Task: among 10 crystals of two elements, find one with a shear modulus of 24.37 GPa to within 4.00 GPa. Candidates are calculated one after another with SevenNet-l3i5 in SevenNet 0.13.0. Earlier calculations give the mean nearest-neighbour distance for all candidates, collected in this table.

| candidate | mean nearest-neighbour distance (Å) |
|---|---|
| GeSn (zinc blende) | 2.658 |
| TiMo6 (Fmmm) | 2.719 |
| Mn4N (Pm-3m) | 2.027 |
| AlAs (zinc blende) | 2.483 |
| ScIn3 (Cu3Au type) | 3.208 |
| SnS (rock salt) | 2.922 |
| LuN (rock salt) | 2.377 |
| CoGe (CsCl type) | 2.522 |
| SiSn (NiAs type) | 2.852 |
| Co2Ir (P-3m1) | 2.497 |

Earlier results for crystals of two elements show that those with a larger mean nearest-neighbour distance mostly have a lower shear modulus, which helps pick the next candidate. First candidate: LuN, with a shear modulus of 126.80 GPa. Since the value exceeds the target, the next candidate is ScIn3, whose mean nearest-neighbour distance is larger at 3.208 Å. Its result is 13.51 GPa. Below target. Next is SnS, with a smaller mean nearest-neighbour distance (2.922 Å). Result: 21.99 GPa. SnS meets the target with 21.99 GPa, after three runs.